**Dependence of the c-axis product of resistivity and mean free path of PdTe2 (CdI2 type) on biaxial strain in the (0001) plane**

The biaxial strain in the (0001) plane required for the c-axis product of resistivity and mean free path of PdTe2 (CdI2 type) to reach 15.139 ×10⁻¹⁶ Ω m², within a tolerance of 0.100 ×10⁻¹⁶ Ω m², is located by a series of PBEsol runs in the unnamed code. Only the settings -1, 0, +1 and +2 % were accessible to the calculations.

At 0 %, a value of 13.470 ×10⁻¹⁶ Ω m² is obtained. As this value lies below the target and the direction of change is not yet known, a second run is performed at +2 %, giving 15.208 ×10⁻¹⁶ Ω m². The target of 15.139 ×10⁻¹⁶ Ω m² is thus met within the tolerance, and no further runs were required. The setting corresponding to exactly 15.139 ×10⁻¹⁶ Ω m² is estimated by interpolation at roughly +1.92 %.